## Finding the pressure that gives Mo2P3F3 (Cmmm) a target lattice parameter a

Which pressure brings the lattice parameter a of Mo2P3F3 (Cmmm) to 8.580 Å, within 0.007 Å? Calculations with r2SCAN in the unnamed plane-wave code can answer this. It should be said that the calculations are restricted to 0, 1.5, 3 and 6 GPa.

At 6 GPa, the calculation gives 8.476 Å. At this point the result is too low. It is known that pressure usually shortens the lattice parameters, so the search moves to 3 GPa. This gives 8.541 Å. Linearly, the target would be reached at about 1.2 GPa. The nearest setting available is 1.5 GPa, and it yields 8.577 Å. This meets the target within the tolerance. The search is complete after three runs.